Aim: the biaxial strain in the (0001) plane that brings the minimum direct gap of SiC (R3m) to 3.56 eV, within 0.01 eV. Method: r2SCAN in VASP 6.6.1. The protocol allows runs at 0, +1, +2 and +3 % and at no other settings.

Run 1 is at +3 %. It gives 3.51 eV. The first run, at the extreme end of the available settings, gave a result that was too low, so only the settings on one side of it remain. I continue with +2 %, which gives 3.57 eV. The run at +2 %, with 3.57 eV, meets the target of 3.56 eV. The search is finished after two runs. An interpolation between the runs puts exactly 3.56 eV at roughly +2.17 %.